The question is which of 12 crystals that contain silicon reaches a mean nearest-neighbour distance of 2.59 Å, within 0.04 Å. I compute the candidates one by one with PBE+D3(BJ) in VASP 6.6.1. The mean atomic mass of each candidate is already known and is listed below.

```
candidate,structure,mean atomic mass (u)
SiPbP2,P3m1,74.3
Na2ZnSiSe4,P-3m1,56.9
SiO2,rutile,20.0
SiO2,P6_222,20.0
Si2GeSnO8,P1,31.3
Ti2SiO2,I-4m2,31.2
SiPbS4,P-4m2,60.6
SiGe2CN4O2,P1,27.3
WSi2,I4/mmm,80.0
SiPbN2,P3m1,65.8
Si4PbC7,P-6,33.6
Si4SnC7,P-6,26.3
```

I chose candidates with this in mind: among crystals that contain silicon, earlier results show that the mean nearest-neighbour distance is mostly larger where the mean atomic mass is higher.

1. Si2GeSnO8 comes first, and its mean nearest-neighbour distance is 1.69 Å.
2. The last result falls short, so I turn to WSi2, whose mean atomic mass of 80.0 u is higher. This gives 2.59 Å.

So this crystal is the one I was looking for, found after two runs.